**Searching among crystals that contain tin for a target minimum direct gap**

Which of 13 crystals that contain tin has a minimum direct gap of 1.0 eV, within 0.1 eV? To answer this, candidates are calculated one after another with HSE06 in VASP. All structures used here had first been relaxed with PBE. For every candidate, the mean atomic mass is known beforehand, as shown below.

| candidate | mean atomic mass (u) |
|---|---|
| Hf2SiSnO8 (Cmm2) | 52.65 |
| MgZnSn2O6 (R3) | 42.31 |
| SnSiO4 (Pmma) | 35.13 |
| BaSrHfSnO6 (Pmmm) | 61.81 |
| SnO2 (C2/c) | 50.24 |
| SnO2 (Pa-3) | 50.24 |
| Ge2SnTe2Se (P3m1) | 99.69 |
| Sr3HfSn2O9 (P4/mmm) | 54.85 |
| CdSnSeS (Pmm2) | 85.54 |
| LaTaSn2O6 (C2/m) | 65.33 |
| SrSnN2 (P4/nmm) | 58.59 |
| Ge3Sn3N8 (P-6) | 49.01 |
| Si2GeSn (P-4m2) | 61.88 |

For crystals that contain tin, earlier results show that a higher mean atomic mass mostly goes with a smaller minimum direct gap, and the choice of candidates followed this trend.

We start with Hf2SiSnO8, which gives a minimum direct gap of 4.4 eV. The result is above the target, so we choose a crystal with a higher mean atomic mass, namely Ge2SnTe2Se (99.69 u). It gives 0.8 eV. The result is below the target, so we choose a crystal with a lower mean atomic mass, namely CdSnSeS (85.54 u). It gives 1.6 eV. The target was 1.0 eV. Judging by the results and the guiding rule, this requires a mean atomic mass from 85.54 u to 99.69 u. No candidate left to try has a value in this window, so the search stops. The nearest value found was 0.8 eV, for Ge2SnTe2Se.